This section searches 10 crystals that contain niobium for one with a transverse speed of sound of 3.369 km/s within 0.090 km/s. Each candidate's transverse speed of sound is calculated in turn with PBEsol, using the unnamed plane-wave code. For each candidate, the mean atomic mass is available in advance, as follows.

```
candidate   structure  mean atomic mass (u)
NbAlO4           Pbcn                 30.65
Nb2Co3Mo         R-3m                 76.43
ZrNbCN           P3m1                 52.54
NbPt3      Cu3Au type                169.54
NbMoN            P3m1                 67.62
Nb2VCN2         P-6m2                 46.13
TiNbRuMo        F-43m                 84.45
Ta2NbGe3        P-3m1                112.12
TaNbN2           Pmm2                 75.47
TaNb3C4          R-3m                 63.46
```

The choice is guided by earlier results for crystals that contain niobium, in which a higher mean atomic mass usually accompanies a lower transverse speed of sound.

The first candidate is TaNbN2, whose transverse speed of sound comes out at 4.545 km/s. Since the result is above the target, Ta2NbGe3 is chosen next for its higher mean atomic mass of 112.12 u. Its result is 2.528 km/s. A straight line through the two most recent results gives an estimated mean atomic mass of 96.84 u for the target. TiNbRuMo, whose mean atomic mass of 84.45 u is the nearest available, gives 3.264 km/s. Linear estimate from the last two results: mean atomic mass about 80.50 u. Closest remaining candidate: Nb2Co3Mo, at 76.43 u. Result: 3.423 km/s. This is the crystal that was sought, and the search ends here.